### Setting the lattice parameter a of V (bcc) by share of V replaced by W

Target: a lattice parameter a of 3.05 Å for V (bcc), tolerance 0.01 Å. Variable: share of V replaced by W. Calculations: PBEsol in Quantum ESPRESSO. The accessible settings are limited to 0, 25, 50, 75 and 100 %.

A first calculation at 25 % returns 3.01 Å. The value is too low, and the direction of change is not yet known. A second run at 50 % gives 3.05 Å. The result meets the target of 3.05 Å within tolerance. The search ends after two runs.